**Setting the pressure for a target lattice parameter c in CaIrS2O (Cmcm)**

At which pressure does the lattice parameter c of CaIrS2O (Cmcm) reach 7.8963 Å, to within 0.0090 Å? Calculations with PBE in CP2K answer the question. The available runs cover 0, 2.5, 5, 7.5 and 10 GPa and nothing in between.

We start at 10 GPa and obtain 7.8610 Å. So far the result is too low, and pressure usually shortens the lattice parameters. That points the search toward 5 GPa, where the value becomes 7.9360 Å.

A linear estimate from the last two results points to about 7.6 GPa. We run the nearest available setting, 7.5 GPa, and get 7.8962 Å. This result falls inside the tolerance, and the search stops here.